**Which pressure brings K6ZnSe4 (P6_3mc) to the desired band gap**

The question was at which pressure the band gap of K6ZnSe4 (P6_3mc) comes to 1.78 eV, within 0.01 eV. I answered it by calculations with PBE in VASP. The calculations can only be carried out at 0, 0.5, 1 and 1.5 GPa, so the answer is limited to these settings.

The calculation at 0 GPa, the first of the series, gave 1.69 eV.

0.5 GPa was tried next, because the first run, made at the end of the range of settings, gave a value that was too low and left candidates on one side only. It gave 1.72 eV.

A linear estimate from the last two runs places the target at about 1.50 GPa. I ran the nearest available setting, 1.5 GPa, and obtained 1.77 eV.

With this result the target is met within the tolerance, after three runs.